### Which biaxial strain in the (001) plane gives Zn2SeS (P-4m2) the wanted band gap

Runs with G0W0@PBE in VASP were used to locate the biaxial strain in the (001) plane at which the band gap of Zn2SeS (P-4m2) equals 2.670 eV to within 0.007 eV. Before these calculations, the structures had been relaxed with PBEsol. We can run the calculations at -1, 0, +1 and +2 % and at no other setting.

The first run is at 0 % and gives 2.651 eV. The value is below the target. With a single point the direction is unknown, so I tried +2 % next, which gives 2.539 eV. Since the result moved the wrong way, the search turns around to -1 %. The value there is 2.687 eV. The target of 2.670 eV lies between the results for the neighbouring settings -1 % and 0 %, but neither is within the tolerance. The closer one is -1 %, at 2.687 eV. A straight line between the two results reaches the target at about -0.5 %.

For reference, this is the full list of runs, in the sequence they were carried out:

| strain (%) | band gap (eV) |
|---|---|
| 0 | 2.651 |
| 2 | 2.539 |
| -1 | 2.687 |